The aim is to find the thickness of a film with (010) faces at which the ionisation energy of Y2AlGaN4 (Cm) reaches 3.48 eV, within 0.01 eV. This is determined from PBEsol calculations in SIESTA 5.4.2. Only the following settings can be computed: 3.5, 5.2, 7 and 8.7 Å.

At 5.2 Å, the first calculation gives 3.51 eV.

The result lies above the target. With only one run the trend is unknown, so 3.5 Å is tried next and gives 3.65 eV.

Reversing direction, the next run is at 7 Å and yields 3.48 eV.

The value falls inside the tolerance, which ends the search.

For reference, all runs are tabulated below in the order of execution.

```
thickness (Å),ionisation energy (eV)
5.2,3.51
3.5,3.65
7,3.48
```